For 17 crystals that contain titanium, the question is which one has a volume per atom of 13.93 Å³ within 0.30 Å³. Runs use r2SCAN with VASP, one crystal at a time. Each candidate with its known mean atomic mass:

| candidate | structure | mean atomic mass (u) |
|---|---|---|
| BaSrHfTiO6 | Cm | 54.7 |
| Sr2TiSnO6 | P4/mbm | 43.8 |
| BaTiO3 | P4mm | 46.6 |
| Ti3WO8 | Cm | 38.0 |
| MgTiO3 | R3c | 24.0 |
| SrTiO3 | I4/m | 36.7 |
| TiVO4 | Pnc2 | 27.1 |
| TiMoCN | P4mm | 42.5 |
| Ti3CdC | Pm-3m | 53.6 |
| TiRe | CsCl type | 117.0 |
| TiN | rock salt | 30.9 |
| TiSi3O8 | P2/m | 21.7 |
| ZrTiO4 | I-4m2 | 33.8 |
| Ti2CO2 | I-4m2 | 27.9 |
| TiAlRu2 | Heusler | 69.2 |
| TiSiGeO6 | P2 | 27.2 |
| TiNbAl4 | Amm2 | 41.5 |

Within crystals that contain titanium, earlier data link a higher mean atomic mass with a larger volume per atom in most cases. This guides the choice, and the rule is not applied beyond crystals that contain titanium.

First candidate: TiMoCN, giving 10.05 Å³. Below target, so a higher mean atomic mass is needed. TiAlRu2, at 69.2 u, gives 13.89 Å³. This matches the target of 13.93 Å³ within the tolerance, so the crystal is the one looked for.